Out of 12 crystals of space group R-3m we seek one whose maximum zone-centre phonon frequency without LO shift is 676 cm⁻¹ to within 70 cm⁻¹, computing the maximum zone-centre phonon frequency without LO shift for one candidate at a time with r2SCAN in VASP. The following values of mean nearest-neighbour distance come from earlier calculations on the candidates.

```
candidate  mean nearest-neighbour distance (Å)
CdHgO2                                    2.08
Bi                                        3.07
NiPdO2                                    1.94
CsYSe2                                    3.07
SnCN2                                     1.57
GaN                                       1.76
LaAgO2                                    2.14
GaAs                                      2.46
TlBiSe2                                   3.05
GaP                                       2.29
CdCN2                                     1.52
SnPbTe2                                   3.21
```

Earlier results for crystals of space group R-3m show that those with a larger mean nearest-neighbour distance mostly have a lower maximum zone-centre phonon frequency without LO shift. This guides the choice of the next candidate.

The first run is for SnPbTe2 and gives 109 cm⁻¹. Because the last result falls short of the target, TlBiSe2 is taken next for its smaller mean nearest-neighbour distance of 3.05 Å. Its result is 148 cm⁻¹. The value is too low, so the search turns to a smaller mean nearest-neighbour distance: GaAs, at 2.46 Å, gives 278 cm⁻¹. The value is too low. We move to a smaller mean nearest-neighbour distance and take CdHgO2 (2.08 Å), which gives 649 cm⁻¹. CdHgO2 meets the target of 676 cm⁻¹ with 649 cm⁻¹, after four runs.